Among 12 crystals of three elements, the target is a heat capacity at 300 K of 18.1 J/(K·mol of atoms) to within 0.3 J/(K·mol of atoms). Calculations use r2SCAN in VASP 6.6.1 and treat one candidate at a time.

For each candidate, the volume per atom is known from earlier calculations:

```
candidate  structure  volume per atom (Å³)
NbPtSi          Pnma                15.193
ScVO4           Cmcm                13.095
NiPt3Si8       Pm-3m                15.261
SiGe3C4        P-43m                11.616
CaHgO2          R-3m                17.460
CaPb3F8        Pm-3m                16.300
Ga3AsP2         Imm2                21.018
Sc3AlO         Pm-3m                16.813
Al6AsN5         P31m                11.885
VGaO4           Cmcm                11.525
NbAlO4          P2/c                10.022
InBiTe2         R-3m                33.727
```

Among crystals of three elements, a larger volume per atom has mostly gone with a higher heat capacity at 300 K in earlier results, and the search uses this as a guide. We start with NbPtSi: 23.2 J/(K·mol of atoms). The result exceeds the target. Moving to a smaller volume per atom, we take NbAlO4 (10.022 Å³), which gives 17.4 J/(K·mol of atoms). From a straight line through the last two points, the target lies at a volume per atom of about 10.646 Å³, so VGaO4, the nearest remaining candidate at 11.525 Å³, is next and gives 17.9 J/(K·mol of atoms). This value matches the target of 18.1 J/(K·mol of atoms) within the tolerance, so the search ends with this crystal.